Goal: find the biaxial strain in the (001) plane at which Ca3BN3 (P4/mmm) has a density of 2.879 g/cm³, give or take 0.009 g/cm³. Method: PBE+rVV10L in VASP 6.6.1. The settings we could run are -3.6, -2.4, -1.2 and 0 %. Nothing in between was computed.

Run 1 at 0 % comes out at 2.807 g/cm³.

The value so far is too low. Since stretching a crystal usually lowers its density, the next run goes to -1.2 %, which gives 2.853 g/cm³.

A straight line through the last two runs reaches the target at about -1.9 %. The nearest available setting is -2.4 %, which gives 2.899 g/cm³.

The target of 2.879 g/cm³ lies between the results for -2.4 % and -1.2 %, which are neighbouring settings, but neither result is within the tolerance. The closest is -2.4 %, with 2.899 g/cm³. A straight line between the two results reaches the target at about -1.9 %.